We wish to determine the biaxial strain in the (001) plane that brings the volume per atom of Zn7SeS6 (Imm2) to 20.064 Å³, to within 0.010 Å³. The calculations are made in LAMMPS 22 Jul 2025 with Stillinger-Weber. It should be kept in mind that runs are possible at -1.5, -1, -0.5 and 0 % and at no other settings.

The first run, at 0 %, gives 20.298 Å³. Our result is too high, and we use what is known to decide the next step. As stretching a crystal usually gives it more volume, the appropriate setting is -0.5 %. With it we obtain 20.218 Å³.

If we draw a straight line through the last two runs, it meets the target at roughly -1.46 %. We therefore take the nearest available setting, -1.5 %, and obtain 20.067 Å³. With this result the target is met within the tolerance. In total the search required three runs.

Each run mentioned in this section appears in the table below, in chronological order.

| strain (%) | volume per atom (Å³) |
|---|---|
| 0 | 20.298 |
| -0.5 | 20.218 |
| -1.5 | 20.067 |